Search among 8 copper-doped crystals for a substitution energy of 4.91 eV within 0.10 eV, calculating one candidate at a time with SevenNet-0+D3(BJ) in SevenNet 0.13.0. The table gives the distance to the site's neighbours of each candidate, taken from earlier calculations.

\begin{tabular}{lrrr}
\hline
candidate & crystal structure & defect & mean distance to neighbours (Å) \\
\hline
GaAs & zinc blende & Cu-doped, cell of 32 atoms & 2.38 \\
Mg5ZnO6 & Cmmm & Cu-doped, cell of 48 atoms & 2.15 \\
ZnSnP2 & I-42d & Cu-doped, cell of 32 atoms & 2.28 \\
MgZnO2 & P-4m2 & Cu-doped, +2\% biaxial strain in the (001) plane, cell of 32 atoms & 2.01 \\
Zn5CdTe5S & P3m1 & Cu-doped, cell of 48 atoms & 2.54 \\
Zn2CdHgS4 & P3m1 & Cu-doped, cell of 32 atoms & 2.32 \\
Mg2SiSnN4 & I-4 & Cu-doped, cell of 32 atoms & 2.10 \\
CaMgSi2O6 & C2/c & Cu-doped, cell of 40 atoms & 2.10 \\
\hline
\end{tabular}

Among copper-doped crystals, a larger distance to the site's neighbours has mostly gone with a lower substitution energy in earlier results. The choice follows this. The first candidate, Cu-doped Zn2CdHgS4, gives 1.40 eV. The result is too low, so Cu-doped MgZnO2 follows, its distance to the site's neighbours smaller at 2.01 Å. Result 5.01 eV. It is within tolerance, so this is the crystal sought.